## Density of Zn2Ag (P6_3/mmc) as a function of share of Zn replaced by Mg

The share of Zn replaced by Mg is sought at which the density of Zn2Ag (P6_3/mmc) comes to 6.100 g/cm³, within 0.200 g/cm³. The density is calculated with r2SCAN in VASP 6.6.1. Restriction: the setting is limited to 0, 25, 50, 75 and 100 %.

Starting at 0 %: 8.780 g/cm³. Since the first run already sat at an end of the range and came out too high, every remaining candidate lies on one side of it. Next: 25 %. Result: 7.502 g/cm³. The linear estimate is about 52 %, and the nearest setting available is 50 %. It gives 6.176 g/cm³. The result lies within the tolerance around the target 6.100 g/cm³. The search stops after three runs.